Which of the crystals of space group Pmc2_1 has the wanted band gap

There are 9 crystals of space group Pmc2_1 to choose from. The aim is a band gap of 0.671 eV, within 0.090 eV. Candidates are calculated one after the other with PBEsol in GPAW with local orbitals.

The mean atomic mass of all candidates is already available. It is listed below.

```
candidate  mean atomic mass (u)
MgCdSe2                   73.66
GeSnSeS                   75.59
TaNbO5                    50.55
KHS                       24.06
ZnCdSe2                   83.93
GePbSeS                   97.72
NaHS                      18.69
AlInP2                    50.94
ZnCdGeO4                  44.92
```

Within crystals of space group Pmc2_1, crystals with a higher mean atomic mass mostly show a smaller band gap. This comes from earlier results. It guides which candidate we try.

The search begins with KHS, which gives 2.923 eV.

The value is too high. We therefore choose a crystal with a higher mean atomic mass. That crystal is ZnCdSe2, with 83.93 u. It gives 0.790 eV.

The value lies above the target. So the next candidate should have a higher mean atomic mass. We take GePbSeS, whose mean atomic mass is 97.72 u. The result is 0.711 eV.

This is within the tolerance of the target. This crystal is the one we were looking for.